**GeSn2C (P-4m2): pressure needed for a chosen mean nearest-neighbour distance**

Target: a mean nearest-neighbour distance of 2.29 Å for GeSn2C (P-4m2), within 0.01 Å, to be reached by adjusting the pressure. Runs use PET-OMAD-S in UPET 0.3.1. The settings open to us are limited to 0, 1.5, 3 and 6 GPa.

At 0 GPa the result is 2.34 Å. Current result too high, and pressure usually brings the atoms closer together, so the search moves to 3 GPa. Result: 2.32 Å.

By a straight line through the last two points, the target lies at about 7.5 GPa. The run at 6 GPa, the closest setting available, gives 2.29 Å. Close enough to 2.29 Å, and the search stops here.